# Picking one of the crystals of space group Pm-3m by its density

I looked for a crystal among 9 crystals of space group Pm-3m whose density is 2.49 g/cm³ to within 0.20 g/cm³, computing one at a time with PBE in the unnamed code.

Candidates and their known mean atomic mass:

```
candidate  mean atomic mass (u)
CsRh3H4                    55.7
AlCu3N4                    34.2
HfB3N                      45.0
Na3TeH                     39.5
AlH4                        6.2
KSi4I3                     66.5
Li3HSe                     20.2
CsV3Ag                     78.7
Ru                        101.1
```

For crystals of space group Pm-3m, previous calculations show mean atomic mass and density mostly rising together: a higher mean atomic mass, a higher density. The choice follows from that.

1. AlCu3N4 goes first and gives a density of 6.38 g/cm³.
2. Since the value is too high, the next candidate is AlH4, whose mean atomic mass is lower (6.2 u). Result: 1.33 g/cm³.
3. By a linear estimate the target needs a mean atomic mass of about 12.6 u. I ran Li3HSe (20.2 u), the nearest remaining, and got 2.73 g/cm³.

Result: nothing found. To reach 2.49 g/cm³, the crystal would need a mean atomic mass in the range 6.2 u to 20.2 u, judging by the runs so far and the search rule. None of the candidates not yet tried lies there. The closest was Li3HSe, with 2.73 g/cm³.